### Search over the strain along [1-100] under uniaxial stress for a target mean nearest-neighbour distance of SiC (P3m1)

I wanted to know at which strain along [1-100] under uniaxial stress the mean nearest-neighbour distance of SiC (P3m1) would come to 1.889 Å, within 0.001 Å. This was worked out with PET-OMAD-S calculations in UPET. Runs were possible only at the settings -2, -1, 0, +1 and +2 %, so the calculations were limited to these values.

The first setting tried was 0 %, and the result was 1.886 Å. At this point the value was too low. From physics, stretching a crystal usually moves its atoms apart. Following this, +1 % was run next and gave 1.889 Å. This was within the tolerance of the target, so the search ended.